We look for the pressure that gives AsI3 (R-3) a density of 5.597 g/cm³, within 0.050 g/cm³, using r2SCAN+D3(BJ) calculations in GPAW 26.7.0. The available runs cover 0, 1, 2 and 4 GPa and nothing in between.

The search opens at 0 GPa, where the result is 4.941 g/cm³. So far the result is too low, and pressure raises the density. That points the search toward 2 GPa, where the value becomes 5.576 g/cm³. This lies close enough to the target to end the search.